Problem: at which pressure does the band gap of InBr (Cmcm) reach 0.63 eV, to within 0.04 eV? We answer this with HSE06@PBE calculations in GPAW. Before the calculations, all structures were relaxed with a different method, r2SCAN. Keep in mind that calculations are available only at 0, 1.5, 3 and 4.5 GPa, so the answer has to be one of these settings.

The calculation at 0 GPa comes out at 1.49 eV. Result of the first run, at an extreme setting: too high. Settings on one side are therefore excluded, and 3 GPa is run next. It gives 0.82 eV. A straight line through the last two runs reaches the target at about 3.9 GPa. The nearest available setting is 4.5 GPa, which gives 0.63 eV. This meets the target of 0.63 eV within the tolerance, so no further runs are needed.

Below, the runs described above are listed in the order in which they were carried out.

```
pressure (GPa)	band gap (eV)
0	1.49
3	0.82
4.5	0.63
```